We want a band gap of 1.034 eV for GeO2 (rutile), within 0.010 eV. The setting to change is the biaxial strain in the (001) plane. All runs are rev-vdW-DF2 calculations in VASP. The choice is limited to -2, -1, 0, +1 and +2 %. A run at a setting in between is not possible.

At +2 %, the first run gives 1.003 eV.

We started at an extreme setting. The value there is too low. This leaves settings on one side only. Next comes +1 %, with a result of 1.071 eV. So none of the available settings works. The results for the neighbours +1 % and +2 % enclose 1.034 eV, yet both lie outside the tolerance. The nearer one is +2 %, with 1.003 eV. A straight line through both results reaches 1.034 eV near +1.5 %.